## Dependence of the electron affinity of BaTe (rock salt) on thickness of a film with (110) faces

The target is an electron affinity of 2.404 eV for BaTe (rock salt), within 0.030 eV. The corresponding thickness of a film with (110) faces is located by a sequence of HSE06 calculations in VASP. The crystal structures used here had previously been relaxed with PBEsol. Within the present scheme, calculations are possible exclusively at 4.9, 9.8, 14.7 and 19.7 Å.

The first run, at 9.8 Å, gives 2.243 eV.

As the result is too low and its dependence on the setting is not yet known, a second run follows at 4.9 Å, which yields 1.789 eV.

The last step went in the wrong direction, so the next run is made at 14.7 Å, on the other side. It gives 2.392 eV.

This value meets the target of 2.404 eV within the tolerance, and no further run is needed.